Among 10 crystals that contain nitrogen, one with a density of 6.72 g/cm³ is wanted. Results within 0.20 g/cm³ count as a match. The density comes from r2SCAN+rVV10 calculations in VASP, done for one candidate after another.

Each candidate has a known mean atomic mass. These values are given below.

| candidate | structure | mean atomic mass (u) |
|---|---|---|
| Al2GaP2N | P3m1 | 33.27 |
| ScAlN2 | R3m | 24.99 |
| YAl3N4 | Pmmm | 28.23 |
| CuAgSi4N6 | P-6m2 | 30.65 |
| AlGa5PN5 | Cm | 39.72 |
| InBPN | Pmm2 | 42.65 |
| InN | NiAs type | 64.41 |
| YAl2InN4 | P2/m | 39.21 |
| LuYGaN3 | Imm2 | 62.60 |
| InFeAsN | P3m1 | 64.90 |

We use a trend to guide the search. For crystals that contain nitrogen, earlier results link a higher mean atomic mass to a higher density in most cases.

The first candidate is AlGa5PN5. Its density comes out as 5.29 g/cm³. This result is too low. So the next candidate should have a higher mean atomic mass. I chose InBPN, with a mean atomic mass of 42.65 u. It gives 4.00 g/cm³. The result for InBPN moved away from the target, against the rule of thumb. So the mean atomic mass is not all that counts. The search continues. Since the value is too low, the search moves to a higher mean atomic mass. The next candidate is InFeAsN, with 64.90 u. It gives 6.80 g/cm³. The target of 6.72 g/cm³ is met within the tolerance. The search over crystals took three runs.